Among 15 crystals that contain oxygen, we look for one with a band gap of 2.990 eV, within 0.200 eV. The band gap is calculated with PW91 using ABINIT, for one candidate after another. The crystal structures were relaxed beforehand with PBEsol, a different method from the one used for these values.

The mean atomic mass is already known for every candidate and is listed in the table below.

```
candidate   structure  mean atomic mass (u)
ZrHf3O8         P-42m                 62.89
Li8PbO6           R-3                 23.91
Sr2CaWO6         Pmmn                 49.52
KLiTa2O6           R3                 50.39
PbTiO3           P4mm                 60.61
Y3GaO6             R3                 43.24
NiAsO3            R3c                 36.32
Si2GeO6          C222                 24.98
Li2Ta3MnO8        R3m                 52.83
Zr2HfTiO8       I-42m                 44.73
Li2BeSiO4          Pc                 14.37
PbZrO3           P4mm                 69.28
HfWO5          Pmc2_1                 63.19
ZrHfPb2O6        I4mm                 78.01
SiCO4           F-43m                 17.35
```

Since earlier results for crystals that contain oxygen show that a higher mean atomic mass mostly goes with a smaller band gap, we can use the mean atomic mass to guide the choice.

Our first choice is SiCO4, and its band gap turns out to be 5.930 eV. Too high. Sr2CaWO6, with a higher mean atomic mass of 49.52 u, comes next. It yields 2.908 eV. With this result the search ends: this crystal is the one that was looked for.